The aim is to find the share of W replaced by Ta at which the mean nearest-neighbour distance of W (bcc) reaches 2.73 Å, within 0.01 Å. This is determined by calculations with PBEsol in VASP 6.6.1. The setting can take only the values 0, 25, 50, 75 and 100 %, and no others are available for calculation.

The first run, at 75 %, gives 2.81 Å.

With the value too high and the trend unknown, the next run is placed at 50 %, giving 2.78 Å.

A linear estimate from the last two runs places the target near 8 %. The closest available setting is 0 %, which gives 2.73 Å.

This satisfies the tolerance. In total the search comprised three runs.

The following table gives all runs in order of execution.

```
share replaced (%)  mean nearest-neighbour distance (Å)
75                                                 2.81
50                                                 2.78
0                                                  2.73
```